## Which thickness of a film with (100) faces gives K2PtH4 (I4/mmm) the wanted minimum direct gap

Here I determine the thickness of a film with (100) faces at which K2PtH4 (I4/mmm) reaches a minimum direct gap of 3.059 eV, within 0.030 eV, by calculation with PBEsol in GPAW 26.7.0. Only the following settings can be computed: 5.7, 8.5, 11.4 and 14.2 Å.

My first calculation is at 8.5 Å, and the result is 2.720 eV. The value is below the target. To learn which direction raises it, I run a second point at 14.2 Å and get 2.514 eV. This took the result further from the target. I go to 5.7 Å on the other side and obtain 3.058 eV. With this I have met the target of 3.059 eV after three runs.